**Identifying a crystal with a target band gap among crystals of two elements**

Which of 8 crystals of two elements has a band gap of 1.49 eV, within 0.09 eV? We calculated the band gap with HSE06@PBE in GPAW, one candidate at a time. The structures entering these calculations had been optimized with rVV10. The mean atomic mass of each candidate is already known and is listed below.

```
candidate,structure,mean atomic mass (u)
SnO,Pmn2_1,67.35
MoSe2,P6_3/mmc,84.63
AlN,P6_3/mmc,20.49
WSe2,P6_3/mmc,113.93
GeTe,rock salt,100.11
BN,P-6m2,12.41
MoO3,P2_1/m,35.99
WS2,R3m,82.65
```

Among crystals of two elements, a higher mean atomic mass has mostly been found together with a smaller band gap in earlier results, and the selection of candidates was guided accordingly. The first candidate, MoSe2, gives a band gap of 1.27 eV. The value lies below the target. The next candidate, WS2, has a lower mean atomic mass of 82.65 u and gives 1.50 eV. This agrees with the target of 1.49 eV within the tolerance, so this crystal is the one sought, identified after two runs.